The runs below search for the pressure that gives AlFeO3 (R32) a lattice parameter c of 13.242 Å, allowing 0.006 Å either way. They were done with r2SCAN in the unnamed plane-wave code. Calculations exist at 0, 2, 4 and 6 GPa. Settings in between were not run.

Starting at 0 GPa, the calculation gives 13.326 Å. The current value is too high, and pressure usually shortens the lattice parameters. The search therefore moves to 2 GPa, which gives 13.280 Å.

Drawing a straight line through the last two results puts the target near 3.7 GPa. The closest setting that can be used is 4 GPa, and it gives 13.238 Å. This meets the target of 13.242 Å within the tolerance. The search took three runs in total.

The table below lists all of the runs described above, in the order in which they were made.

```
pressure (GPa)   c (Å)
0               13.326
2               13.280
4               13.238
```